At which strain along [100] under uniaxial stress does the mean nearest-neighbour distance of TaWMoP3 (Amm2) reach 2.479 Å, within 0.001 Å? You answer this with PBE calculations in SIESTA. Only the settings -1.2, 0, +1.2 and +2.4 % are available for runs.

You start at 0 % and obtain 2.487 Å. The current value is too high. From physics we know that stretching a crystal usually moves its atoms apart, so -1.2 % is the sensible next choice. It yields 2.480 Å. The value is within the tolerance, and the search ends after two runs.